Calculations at the PBE+SOC level in GPAW are used here to find at which biaxial strain in the (0001) plane the band gap of GaAlN2 (P3m1) equals 2.86 eV, within 0.02 eV. All structures come from an earlier relaxation with PBEsol. At present, the calculations can be carried out at -2, -1, 0, +1 and +2 % only.

At +2 %, the first result is 2.69 eV.
Too low at the extreme setting means the remaining settings are all on one side. The next run uses +1 % and returns 2.86 eV.
That is close enough to 2.86 eV, and the search stops after two runs.